For K3Li3AsP (R3m), the biaxial strain in the (11-20) plane is sought at which the minimum direct gap equals 1.27 eV within a tolerance of 0.01 eV. The minimum direct gap is calculated with PBEsol using Quantum ESPRESSO 7.5. Calculations are available only at -1.5, -0.75, 0, +0.75 and +1.5 %.

Initially, a run is made at +0.75 %. It returns 1.20 eV. Since the result falls short of the target and the direction of the dependence is not yet known, a further run follows at +1.5 %. The result there is 1.15 eV.

The last two results, joined by a straight line, point to about -0.30 %. The nearest available setting is used, at 0 %, and gives 1.25 eV. The result approached the target without reaching it, so the search continues in the same direction. At -0.75 % the value is 1.27 eV. The value is thus close enough to the target of 1.27 eV, and the search concludes.